We wish to identify which of 8 crystals of space group P-6m2 comes within 0.04 states/eV per atom of a density of states near the Fermi level of 0.57 states/eV per atom. Each candidate is calculated separately in VASP with TPSS. It should be mentioned that the crystal structures were taken from an earlier relaxation with PBEsol. We already know the mean atomic mass of all candidates. It is listed below.

```
candidate	mean atomic mass (u)
ZnCr4SiC2	41
IrRu5	116
ScTaBO	63
V6GePb	73
BaY2Zr	102
MnGa2SiO6	32
ScTaCO	63
Ni2GeP	55
```

Among crystals of space group P-6m2, a higher mean atomic mass has mostly gone together with a higher density of states near the Fermi level in earlier results. This helps us decide which candidate to try next.

A first calculation is made for V6GePb. The result is 1.22 states/eV per atom.

Since the value is too high, the next candidate should have a lower mean atomic mass. We take ZnCr4SiC2 (41 u) and find 0.66 states/eV per atom.

A linear estimate from the last two results suggests a mean atomic mass of roughly 36 u. Among those left, MnGa2SiO6 is the nearest, at 32 u. Its result is 0.15 states/eV per atom.

At this point the search has no crystal to propose. With 0.57 states/eV per atom as the goal, the results so far and the rule we followed indicate a mean atomic mass between 32 u and 41 u for the wanted crystal. None of the remaining candidates has a value in that range. For reference, the closest result was that of ZnCr4SiC2, at 0.66 states/eV per atom.